# Finding the pressure that gives ZrMoN2 (P-6m2) a chosen lattice parameter a

Here we want to know what pressure brings the lattice parameter a of ZrMoN2 (P-6m2) to 2.9764 Å, within a tolerance of 0.0010 Å. Each step is a calculation with PBEsol using Quantum ESPRESSO. You cannot pick any value you like here. Runs are possible at 0, 2.5, 5, 7.5 and 10 GPa, and at no other settings.

As a first run, we take 2.5 GPa. This gives 2.9690 Å. So far the value is too low. Since pressure usually shortens the lattice parameters, the next setting should lie on the side this points to, so we try 0 GPa. It gives 2.9761 Å. That is within the tolerance of the target, so the search is finished.